Biaxial strain in the (0001) plane as a control on the strain normal to the plane of MgMoN2 (P6_3/mmc)

The task was to find the biaxial strain in the (0001) plane that brought the strain normal to the plane of MgMoN2 (P6_3/mmc) to -0.557 %, within 0.070 %. Calculations were done with PET-MAD-S 1.6 in UPET. The available runs covered -2, -1, +1 and +2 % and no other settings.

The first run, at +1 %, gave -0.407 %. The result so far was too high. It is known that a crystal that is stretched in a plane usually gets thinner across it, so +2 % was chosen next and gave -0.760 %. No setting met the tolerance. The target of -0.557 % lay between the results for +1 % and +2 %, which are neighbouring settings, but neither was close enough. The closest was +1 %, at -0.407 %, and a straight line between the two results reached the target at about +1.4 %.